This search looks for the share of Fe replaced by Ni giving Fe3OsB4 (Pm) a density of states near the Fermi level of 0.36 states/eV per atom, with a tolerance of 0.02 states/eV per atom. Each run is a PBEsol calculation in FLEUR. The geometries used here come from an earlier relaxation with PBE. Only 0, 33.3, 66.7 and 100 % are on offer as run settings.

Starting at 33.3 %, the result is 0.60 states/eV per atom.

As the value is too high and a single run gives no direction, the next run is at 0 %. It comes out at 0.72 states/eV per atom.

On a straight line through the last two results, the target would lie at about 100 %. The nearest setting to hand is 100 %. It gives 0.37 states/eV per atom.

Inside the tolerance, so no further runs are needed. Three runs in all.

For the record, every run described above, oldest first:

```
share replaced (%)  DOS within 0.4 eV of the Fermi level (states/eV per atom)
33.3                                                                     0.60
0                                                                        0.72
100                                                                      0.37
```